Matching a target minimum direct gap within a set of films with (100) faces

Calculations with PBEsol, performed in Quantum ESPRESSO for one candidate at a time, are used to find which of 11 films with (100) faces has a minimum direct gap of 1.4 eV to within 0.1 eV. Values of the mean nearest-neighbour distance from earlier calculations are listed below for all candidates.

| candidate | crystal structure | film | mean nearest-neighbour distance (Å) |
|---|---|---|---|
| Al2GaN3(100) | Cmc2_1 | 14.1 Å | 1.87 |
| MgSiN2(100) | Pna2_1 | 7.9 Å | 1.77 |
| BaSrTiO4(100) | I4mm | 5.9 Å | 2.13 |
| ZrHfO4(100) | I-4m2 | 6.0 Å | 1.98 |
| KLaTiO4(100) | P4/nmm | 5.7 Å | 2.09 |
| GaInSb2(100) | Pmn2_1 | 8.9 Å | 2.68 |
| NaN3(100) | C2/m | 17.7 Å | 1.50 |
| HfTiO4(100) | C2 | 4.8 Å | 1.86 |
| ZrTiO4(100) | C2/m | 18.2 Å | 1.91 |
| LaGaO3(100) | – | 8 Å, O at the surface | 2.02 |
| Al2InSbAs2(100) | Imm2 | 4.2 Å | 2.48 |

Since earlier results for films with (100) faces show a smaller minimum direct gap mostly where the mean nearest-neighbour distance is larger, the candidates are chosen with this in view. The first candidate is NaN3(100), with a calculated minimum direct gap of 4.0 eV. The value is above the target. A larger mean nearest-neighbour distance is therefore sought, and Al2InSbAs2(100) (2.48 Å) is calculated next, giving 1.4 eV. This crystal therefore meets the target of 1.4 eV, and the search concludes after two runs.